Calculations with r2SCAN+D3(BJ) in the unnamed code serve to determine the strain along [1-100] under uniaxial stress at which NiO2 (CdI2 type) reaches a band gap of 1.267 eV, within 0.004 eV. The accessible settings are limited to -1.6, -0.8, 0, +0.8 and +1.6 %, and no intermediate values can be run.

The first run, at 0 %, gives 1.310 eV.

This is too high, and one run does not show which way to go, so a second run is made at −1.6 %. It gives 1.317 eV.

Wrong direction. At +0.8 %, on the other side, the result is 1.268 eV.

This is within the tolerance of the target, and the search ends.